We want the strain along [0001] under uniaxial stress at which AlB2AsP2 (P3m1) has a density of 3.36 g/cm³, with a tolerance of 0.01 g/cm³. Each run is a PBEsol calculation in VASP 6.6.1. The available settings are -1.2, 0, +1.2 and +2.4 %. Values between them cannot be run.

At 0 %, the first run gives 3.42 g/cm³. The next run uses +2.4 % and gives 3.36 g/cm³. This choice follows from two facts: the value so far is too high, and stretching a crystal usually lowers its density. The value is close enough to the target of 3.36 g/cm³, so no further run is needed.